# Finding the share of Pt replaced by Pd that gives Pt (fcc) a target density

For Pt (fcc), the share of Pt replaced by Pd is sought at which the density comes to 16.987 g/cm³ (within 0.500 g/cm³). Calculations with PBEsol in VASP 6.6.1 were used for this. Only a fixed set of settings can be used for the runs, namely 0, 37.5, 50, 75 and 100 %.

The initial run was done at 37.5 % and yields 18.171 g/cm³. This is too high, and from one run the direction to go is not known, so a second run is made at 50 %. It gives 17.001 g/cm³. With this, the tolerance is satisfied and the search was stopped.